At which pressure does the mean nearest-neighbour distance of CoNiAsP (Pmm2) come to 2.2673 Å, within 0.0030 Å? Runs with r2SCAN in VASP were made to find out. No runs were possible between or beyond the listed settings, which were 0, 4, 8 and 16 GPa.

The run at 0 GPa came first and gave 2.3235 Å. The value so far was too high. Since pressure usually brings the atoms closer together, the next run used 8 GPa, which gave 2.2940 Å. From the last two runs, a linear estimate pointed to about 15.2 GPa. At 16 GPa, the nearest setting available, the result was 2.2693 Å. The result fell within the tolerance, and no further runs were needed.